At which strain along [111] under uniaxial stress does the uniaxial stress of NiSi2 (fluorite) reach -1.906 GPa, within 0.400 GPa? This was determined by PBEsol calculations in GPAW 26.7.0. The setting may take the values -2, -1, +1 and +2 % and no others.

The first run, at +1 %, gives 2.072 GPa.

So far the value is too high. It is known that more stretching needs more tensile stress. The search therefore continues with -1 %, and the result is -2.122 GPa.

As this lies within the tolerance around the target value, -1.906 GPa, the search stops here after two runs.